We looked for a crystal with a longitudinal speed of sound of 6.4 km/s, give or take 0.2 km/s, among 12 crystals of three elements. Candidates were calculated one by one with PBEsol in VASP.

The table below lists the volume per atom of each candidate, as found in earlier calculations.

```
candidate         volume per atom (Å³)
Sc2CuAg (P4/mmm)                  18.1
Al3Sb2As (Cmcm)                   21.4
TiNb2C3 (Immm)                    10.7
Hf2CO (P-3m1)                     11.9
KNaCl2 (P4/mmm)                   26.7
TiNbMo2 (Cmmm)                    15.8
TaNbP2 (Imm2)                     15.5
CuAgGe2 (P-3m1)                   17.0
GaBO3 (R-3c)                       8.6
Cs3KI4 (Pm-3m)                    53.4
Ta2AsP (Pc)                       16.3
Si3GeO8 (R-3)                      7.7
```

The choice is guided by earlier results for crystals of three elements, where the longitudinal speed of sound is mostly lower when the volume per atom is larger.

We start with Sc2CuAg, which gives 4.9 km/s. Too low. We move to a smaller volume per atom and try TiNb2C3 (10.7 Å³), which gives 9.2 km/s. Going by a linear estimate through the last two results, the target needs a volume per atom of about 15.5 Å³. Next is TaNbP2, closest at 15.5 Å³, which gives 6.4 km/s. That matches the target of 6.4 km/s, so the search ends here.